Which of 13 crystals that contain zinc has a formation energy of -2.3661 eV/atom, within 0.0800 eV/atom? The formation energy is calculated with MACE-MPA-0+D3(BJ) in MACE 0.3.16, one candidate at a time.

The volume per atom of every candidate is known from earlier calculations:

\begin{tabular}{lrr}
\hline
candidate & structure & volume per atom (Å³) \\
\hline
MgZn2S3 & P3m1 & 20.47 \\
ZnCd4HgS6 & Pm & 24.35 \\
Zn2Al3InO8 & Cm & 10.61 \\
MgZn3O4 & Pm & 12.08 \\
Cu2ZnSnS4 & I-42m & 19.59 \\
ZnO & wurtzite & 12.16 \\
MgZnTe2 & R3m & 30.92 \\
MgZn2Be2O5 & Cm & 9.68 \\
Mg3Zn2Cd3S8 & C2/m & 17.87 \\
Zn4Cd4Te7S & Cm & 30.36 \\
ZnIn4CdO8 & F-43m & 13.59 \\
ZnSnSe2 & R3m & 26.76 \\
Mg4Zn3O7 & R3m & 9.60 \\
\hline
\end{tabular}

In earlier results for crystals that contain zinc, those with a larger volume per atom mostly have a higher formation energy. The choice of candidate follows this trend. The first candidate is Zn4Cd4Te7S, with a formation energy of -0.3844 eV/atom. A smaller volume per atom should lower the result, so MgZn2Be2O5 (9.68 Å³) follows and gives -2.2684 eV/atom. The value exceeds the target, which points to a smaller volume per atom. Mg4Zn3O7, with 9.60 Å³, gives -2.3332 eV/atom. That matches the target of -2.3661 eV/atom, so this is the crystal sought. The search ends after three runs.